### Control of the mean nearest-neighbour distance of Cu (fcc) by the thickness of a film with (001) faces

At which thickness of a film with (001) faces does the mean nearest-neighbour distance of Cu (fcc) reach 2.532 Å, within 0.001 Å? PET-OMat-S calculations in UPET answer this. Calculations are available only at the following settings: 5.4, 10.9, 16.3 and 21.7 Å.

The run at 16.3 Å comes first and gives 2.542 Å.

A second run is needed to find the direction, since the value is too high. At 5.4 Å it gives 2.532 Å.

The result meets the target of 2.532 Å within the tolerance, so no further run is needed. The search took two runs.